I want to know at what biaxial strain in the (0001) plane the in-plane stress of Si5Ge6Sn (P3m1) comes to 3.842 GPa, within 0.500 GPa, and I determine this from PBEsol calculations run in the unnamed code. My runs are limited to -3, -1.5, +1.5 and +3 %.

At +1.5 % the result is 2.429 GPa. The value so far is too low. Since more stretching needs more tensile stress, I moved to +3 %, which gave 4.708 GPa. Conclusion: no available setting gives 3.842 GPa within tolerance. The results for +1.5 % and +3 %, which sit next to each other, fall on either side of it. +3 % comes closest with 4.708 GPa. Interpolating linearly between the two, I expect the target at about +2.4 %.